We have 13 crystals of space group I4/mmm and want the one whose linear thermal expansion coefficient at 300 K is 11 ×10⁻⁶/K, give or take 1 ×10⁻⁶/K. Each candidate is calculated separately with PET-OMAD-S in UPET. Here are the bulk moduli of the candidates, taken from calculations done before:

```
candidate  bulk modulus (GPa)
BaZn2P2                  58.7
HfTi2C3                 242.4
ZrTa2C3                 275.1
Sc3InN4                 195.3
CaPd2Ge2                 92.0
SrFe2P2                  89.9
TiW2                    207.3
V2Al                    143.6
HfTa2C3                 280.8
ScCu2Si2                122.7
YCo2Si2                 148.6
SrAu2Si2                 93.0
Ca2As                    41.2
```

For crystals of space group I4/mmm, previous results suggest that the bulk modulus and the linear thermal expansion coefficient at 300 K tend to move in opposite directions. So a candidate with a higher bulk modulus is likely to have a smaller linear thermal expansion coefficient at 300 K. For ZrTa2C3, the first one tried, the linear thermal expansion coefficient at 300 K is 6 ×10⁻⁶/K. The result is below the target, so I moved to a crystal with a lower bulk modulus, namely TiW2 (207.3 GPa). That gives 6 ×10⁻⁶/K. Too low. A lower bulk modulus should help, so V2Al is next, with a bulk modulus of 143.6 GPa, and it gives 7 ×10⁻⁶/K. We are below the target, so I chose SrFe2P2, which has a lower bulk modulus (89.9 GPa). The calculation gives 11 ×10⁻⁶/K. So this crystal is the one, found after four runs.